Here the goal is a lattice parameter a of 4.090 Å for Au (fcc), to within 0.004 Å, by adjusting the pressure. I did the calculations with vdW-DF-cx in SIESTA 5.4.2. Runs are only possible at 0, 3, 6 and 12 GPa, so I'll stick to those.

My first run was at 0 GPa, which gives 4.123 Å. The result so far is too high, and pressure usually shortens the lattice parameters. That points to 3 GPa, and the run there gave 4.098 Å. The change was in the right direction, just too small, so the next run was at 12 GPa, which gives 4.040 Å. Since 3 GPa and 12 GPa bracket the target, the next run was at 6 GPa, between the two. That gives 4.077 Å. Neither 3 GPa nor 6 GPa is within the tolerance, although 4.090 Å lies between their results and there is no setting in between. 3 GPa is the closest, giving 4.098 Å. Linear interpolation gives about 4.1 GPa for the target.